The task: find the pressure at which RbI (rock salt) has a minimum direct gap of 3.60 eV, within 0.01 eV. We use PBEsol+SOC in Elk for each run. The geometry of each crystal was relaxed earlier, using r2SCAN. The calculations can be done at 0, 0.5, 1 and 1.5 GPa. No other settings are available.

First run: at 1 GPa, we get 3.53 eV. Too low. We do not yet know which way the setting should move. A second run at 0.5 GPa gives 3.47 eV. A straight line through the last two points meets the target at roughly 1.58 GPa. So we try 1.5 GPa next. The result is 3.59 eV. This is close enough to the target of 3.60 eV, and we stop after three runs.